## Which pressure gives Ba2HfTiO6 (P4/mmm) the wanted mean nearest-neighbour distance

I looked for the pressure that brings the mean nearest-neighbour distance of Ba2HfTiO6 (P4/mmm) to 2.1659 Å, within 0.0020 Å, using PBE in VASP and trying one setting after another. I should add that I can only run the calculations at 0, 2.5, 5, 7.5 and 10 GPa and at nothing in between.

To begin with I tried 5 GPa, which gave 2.1758 Å.

Since the value was too high and pressure usually brings the atoms closer together, the sensible next step was 7.5 GPa. It gave 2.1664 Å. Since this lies within the tolerance, the search was complete after two runs.